W3MoS8 (P-6m2): pressure required for a target minimum direct gap

The question is at which pressure the minimum direct gap of W3MoS8 (P-6m2) reaches 1.485 eV, within 0.020 eV. Calculations with GFN1-xTB in tblite 0.8.0 answer it. No settings other than 0, 1.5, 3 and 6 GPa were accessible to the calculations.

At 1.5 GPa, the first run yields 1.199 eV. With the value too low and only one run so far, a second run at 0 GPa is needed. It yields 1.073 eV. By a linear estimate from the last two runs, the target lies at about 4.9 GPa. The nearest setting, 6 GPa, yields 1.479 eV. This lies within the tolerance, and the search ends after three runs.

The runs described above are listed below in the order in which they were made.

```
pressure (GPa)  minimum direct gap (eV)
1.5                               1.199
0                                 1.073
6                                 1.479
```